Our target is a lattice parameter c of 9.6530 Å for Ge5Se3S2 (C2/m), with a tolerance of 0.0040 Å. The setting we vary is the pressure, and each run uses MACE-MPA-0 in MACE. The workflow can run calculations only at 0, 0.5, 1 and 1.5 GPa.

Our first setting is 0 GPa. The result is 9.6766 Å. So far the result is too high, and pressure usually shortens the lattice parameters. The search therefore moves to 1 GPa, on the side that corrects this, and obtains 9.6273 Å. Drawing a straight line through the last two results, we expect the target near 0.48 GPa. We run the closest available setting, 0.5 GPa, and get 9.6508 Å. That is close enough to 9.6530 Å to fall within the tolerance, and the search stops after three runs.